Which of 13 crystals that contain germanium has a band gap of 3.7 eV (tolerance 0.1 eV)? Candidates are evaluated sequentially with GLLB-SC in GPAW. The calculations used structures relaxed at the rev-vdW-DF2 level.

The mean atomic mass of each candidate is known beforehand and listed below.

| candidate | mean atomic mass (u) |
|---|---|
| GeSnTeSe (Pmc2_1) | 99.48 |
| Ge2TeS (Pmc2_1) | 76.23 |
| Ge2As2Te5 (P-3m1) | 103.68 |
| GeBi2Sb2Te7 (P3m1) | 135.61 |
| Ge3PbTe3S (Pm) | 104.99 |
| GeSiO3 (R-3) | 29.74 |
| GeSnBi4Se8 (C2/m) | 118.50 |
| Sc2Ge2Se5 (P-3m1) | 70.00 |
| GeO (Pbcm) | 44.31 |
| GeBi3SbSe7 (P3m1) | 114.51 |
| Ge4TeSeS2 (Pc) | 70.15 |
| Ge2SeS (Cc) | 64.07 |
| CdGeO2 (Pnma) | 54.26 |

Earlier results for crystals that contain germanium show that a higher mean atomic mass mostly accompanies a smaller band gap. This trend guides the choice of candidates.

Starting with GeBi2Sb2Te7, the band gap is 0.6 eV. The value falls short of the target. CdGeO2, whose mean atomic mass is lower at 54.26 u, is calculated next. It gives 2.9 eV. The result is too low. Next is a crystal with a lower mean atomic mass: GeSiO3, with 29.74 u. It gives 4.7 eV. Assuming a straight line through the last two results, the target lies at a mean atomic mass of about 43.36 u. GeO (44.31 u) is closest and yields 3.7 eV. This crystal is therefore identified as the one sought, and no further candidates are examined.